## Finding the pressure that gives InN (wurtzite) a wanted density

For InN (wurtzite), we search for the pressure that yields a density of 7.10 g/cm³, allowing a deviation of 0.01 g/cm³. Each trial is a calculation with PBEsol in ABINIT. For this question we are restricted to runs at 0, 1.5, 3 and 4.5 GPa.

The search opens with a run at 0 GPa, and the result is 6.89 g/cm³.

The result up to this point is too low. It is known that pressure raises the density, so the setting has to be shifted accordingly, and with 1.5 GPa the calculation gives 6.96 g/cm³.

A linear estimate from the last two runs places the target at roughly 4.5 GPa, so the next run is at the nearest available setting, 4.5 GPa. It gives 7.10 g/cm³.

The result is close enough to the target value of 7.10 g/cm³ to fall within the tolerance, and the search is complete after three runs.